We want the volume per atom of CsAu (CsCl type) to come to 35.03 Å³, within 0.20 Å³, and ask which share of Cs replaced by Rb achieves this. The answer comes from PET-MAD-S 1.6 calculations in UPET. We can carry out runs at 0, 25, 50, 75 and 100 % and at no other settings.

We begin at 50 % and obtain 36.36 Å³. We are above the target, and one run cannot show the way. A second run, at 0 %, gives 38.53 Å³. Drawing a straight line through the last two results, we expect the target at roughly 81 %. We run at 75 %, the closest available setting, and obtain 35.04 Å³. The search is finished, since this value is close enough to 35.03 Å³. It took three runs.